**Finding a given band gap among crystals of space group I4_1/amd that contain sulfur**

Goal: a band gap of 0.45 eV, within 0.03 eV, among 8 crystals of space group I4_1/amd that contain sulfur. Method PBE, program VASP, one crystal per run. Volume per atom for each candidate, from earlier calculations:

\begin{tabular}{lr}
\hline
candidate & volume per atom (Å³) \\
\hline
HfS2 & 23.9 \\
NaBiS2 & 24.0 \\
TlReS4 & 31.5 \\
CsReS4 & 36.5 \\
AgReS4 & 26.7 \\
PdS2 & 22.0 \\
ZrS2 & 24.3 \\
NaReS4 & 29.2 \\
\hline
\end{tabular}

Previous results for crystals of space group I4_1/amd that contain sulfur: larger volume per atom, mostly larger band gap. Used to order the candidates.

First candidate: PdS2. Band gap: 0.00 eV. To bring the result up, NaReS4 is calculated next, with a larger volume per atom of 29.2 Å³. It gives 0.44 eV. This crystal fits. No further candidates checked.